Share of Pd replaced by Pt needed for a given Young's modulus in CrPd4 (I4/m)

At which share of Pd replaced by Pt does CrPd4 (I4/m) reach a Young's modulus of 196.84 GPa, within 2.00 GPa? Runs with PET-OMat-S in UPET answer this. The grid of settings is fixed at 0, 25, 62.5, 75 and 100 %, so every run has to use one of these.

First run at 25 % gives 168.23 GPa. The value is below target. To find the direction, a second run at 62.5 % gives 197.08 GPa.

The target is met within tolerance after two runs. No further runs. For exactly 196.84 GPa, interpolation gives about 62.2 %.